# A target surface energy and where to find it among films with (110) faces that contain arsenic

Among 13 films with (110) faces that contain arsenic, one is sought whose surface energy is 1.63 J/m² within 0.04 J/m². Calculations with PET-MAD-S 1.6 in UPET are run on one candidate after another.

Here is the mean nearest-neighbour distance of each candidate, from earlier calculations.

```
candidate        crystal structure    film  mean nearest-neighbour distance (Å)
GaAs(110)              zinc blende  14.2 Å                                2.442
AlAs(110)              zinc blende   6.1 Å                                2.433
CdGeAs2(110)                 I-42d   8.6 Å                                2.462
Na2Mg2SbAs(110)               Pmma   4.5 Å                                2.692
BAs(110)               zinc blende  10.2 Å                                2.036
GaAlAs2(110)                Pmn2_1   7.2 Å                                2.495
NbAs2(110)                    C2/m   9.3 Å                                2.592
BeSnAs2(110)                 I-42d   7.9 Å                                2.331
AlBAs2(110)                   C2/m  10.5 Å                                2.072
WAs2(110)                     C2/m  12.4 Å                                2.546
InAs(110)              zinc blende  12.9 Å                                2.623
BSi2As(110)                  I-42d   9.0 Å                                2.048
LiCdAs(110)           half-Heusler   4.5 Å                                2.622
```

Among films with (110) faces that contain arsenic, a larger mean nearest-neighbour distance has mostly gone with a lower surface energy in earlier results. That guides the choice here.

The first candidate is GaAs(110). Its surface energy comes out at 0.67 J/m². The value falls short, so we pick BAs(110), with a smaller mean nearest-neighbour distance of 2.036 Å. Its result is 1.61 J/m². This is the crystal we were looking for, so the search stops here.